**Search over pressure for a target band gap in H12C22SN2O2 (P-1)**

Task for H12C22SN2O2 (P-1): tune the pressure until the band gap hits 0.84 eV, within 0.02 eV. All runs use optB88-vdW in CP2K. We take structures that were relaxed beforehand with rVV10, not with the method of these calculations. We can run the calculations only at 0, 1, 2, 3 and 4 GPa.

Starting point 2 GPa. Result: 0.75 eV.

That is too low, and one run does not show which way to go. A second run at 1 GPa gives 0.83 eV.

This is within the tolerance, so the search stops here.